Screening crystals of space group I-4m2 for a target density of states near the Fermi level

Goal: among 9 crystals of space group I-4m2, find one with a density of states near the Fermi level of 0.543 states/eV per atom within 0.008 states/eV per atom. Each candidate is calculated in turn with LDA (VWN) using FLEUR MaX-R8.1. Geometries come from an earlier relaxation with PBE.

Already known for every candidate is its mean atomic mass, given here.

```
candidate  mean atomic mass (u)
GaSi                         49
SiGe                         50
SnPb                        163
Ga3AsN2                      52
SiPb                        118
GeSn                         96
GaSn                         94
MnFePt2                     125
SiSn                         73
```

For crystals of space group I-4m2, a higher mean atomic mass has mostly gone with a higher density of states near the Fermi level in earlier results. The choice is guided by that.

For SnPb, the first candidate, the density of states near the Fermi level is 0.587 states/eV per atom. Since the result exceeds the target, MnFePt2 follows, with a lower mean atomic mass of 125 u, and yields 0.801 states/eV per atom. Contrary to the rule of thumb, MnFePt2 takes the result away from the target, showing that mean atomic mass is not the whole story. Searching continues. Since the result exceeds the target, SiSn follows, with a lower mean atomic mass of 73 u, and yields 0.424 states/eV per atom. Drawing a straight line through the last two points suggests a mean atomic mass of roughly 89 u, so GaSn (94 u) is next. It gives 0.541 states/eV per atom. The search ends here, after four runs: this crystal meets the target, 0.543 states/eV per atom.